For ZrSn2S6 (single layer) we search for the share of S replaced by Se that gives a formation energy of -0.6112 eV/atom within 0.0070 eV/atom. Each run is a PBEsol calculation in VASP. Calculations can be done at 0, 16.7, 50, 83.3 and 100 %, and at no other setting.

Starting point: 50 %, which gives -0.6920 eV/atom.

We are below the target and do not yet know which way to move. So the next run is at 83.3 %, which gives -0.6501 eV/atom.

Since the last step fell short, the next setting is 100 %, beyond it. It yields -0.6147 eV/atom.

That meets the target of -0.6112 eV/atom within the tolerance, so no further runs are needed.